## Finding the biaxial strain in the (11-20) plane that gives ZrHfAl4C5 (R3m) a chosen volume per atom

For ZrHfAl4C5 (R3m), the volume per atom should reach 11.892 Å³, within 0.030 Å³. The task is to find the biaxial strain in the (11-20) plane at which this happens. Each run is a SevenNet-l3i5 calculation in SevenNet. The calculations can only be done at -3, -2, -1 and 0 %.

The first run, at 0 %, gives 12.067 Å³. So far the result is too high. Since stretching a crystal usually gives it more volume, the next setting should be -2 %. The run with -2 % gives 11.714 Å³. I drew a straight line through the last two results. It meets the target at about -1.0 %. The nearest setting is -1 %, which gives 11.889 Å³. This result is within the tolerance of the target. The search ends here.

All runs are collected in the following table. They appear in the order in which they were done.

```
strain (%)  volume per atom (Å³)
0                         12.067
-2                        11.714
-1                        11.889
```